The share of B replaced by Ga is sought at which BN (zinc blende) has a maximum zone-centre vibration frequency of 1157.37 cm⁻¹, with a tolerance of 20.00 cm⁻¹. Calculations with PBEsol in VASP 6.6.1 decide the question. Runs can be performed at 0, 25, 50, 75 and 100 %, and at no other setting.

The first run, at 25 %, gives 1011.74 cm⁻¹. The value is below the target. To find which way the setting must move, a second run is made at 75 %, which gives 733.85 cm⁻¹.

The previous step went the wrong way. Reversing direction, a run at 0 % gives 1150.85 cm⁻¹. The result lies within the tolerance, so the search ends here.